To find which of 12 crystals that contain germanium reaches a longitudinal speed of sound of 7.9 km/s within 0.1 km/s, the candidates are calculated one after another with UPET at the PET-OMAD-S level. As a starting point, the volume per atom of every candidate is available from earlier calculations, and these values are given in the following table.

| candidate | structure | volume per atom (Å³) |
|---|---|---|
| Ge3Pb | R3m | 27.2 |
| SiGeSnN4 | I2_12_12_1 | 11.8 |
| HfGeN2 | P4/mmm | 11.5 |
| VWGe2 | Pmm2 | 14.8 |
| SiGe11 | Cm | 22.5 |
| SiGe5N8 | I-4 | 11.0 |
| ZrHfTi2Si2Ge2 | Pm | 16.3 |
| Ge7Sn3 | R3m | 26.3 |
| Au6GeSn | Pmm2 | 17.8 |
| GePb4C3 | Amm2 | 21.4 |
| CaGe | Cmcm | 24.0 |
| WSiGe | Cmmm | 14.1 |

Earlier results for crystals that contain germanium point to a common trend: where the volume per atom is larger, the longitudinal speed of sound is mostly lower. This relation guided the choice of candidates. WSiGe is taken as the first candidate and yields 6.0 km/s. The value lies below the target, which points to a candidate whose volume per atom is smaller. For SiGe5N8, with 11.0 Å³, the result is 7.9 km/s. As this result meets the target within the tolerance, this crystal is the one being looked for, and the search was complete after two runs.